The question is at which biaxial strain in the (001) plane the mean nearest-neighbour distance of Si3Ge3Sn4 (Imm2) comes to 2.5304 Å, within 0.0020 Å. It was answered by calculations with PET-OMat-S using UPET. Only the values -4.5, -3, -1.5 and 0 % can be sampled in the calculations.

The first run, at 0 %, gave 2.5742 Å.

Because stretching a crystal usually moves its atoms apart, a value that is too high indicates on which side the next setting should lie. Accordingly, −3 % was tried, with a result of 2.5440 Å.

By a linear estimate, the target is reached at about −4.4 %. The run at the nearest setting, −4.5 %, yielded 2.5297 Å.

With this, the target was reached to within the tolerance after three runs in total.